At what biaxial strain in the (001) plane does the band gap of W3MoTe2S6 (Pm) reach 0.719 eV, within 0.004 eV? Calculations with r2SCAN+D3(BJ) in VASP are used to answer this. The available settings are limited to -0.75, 0, +0.75 and +1.5 %.

At 0 %, the first run yields 0.738 eV. The result is too high. With only one point the direction is unknown, so the next run is at -0.75 %, giving 0.761 eV. A linear estimate from the last two runs places the target near +0.62 %. The closest setting that can be run is +0.75 %, and it gives 0.718 eV. With this result inside the tolerance, the search is complete after three runs.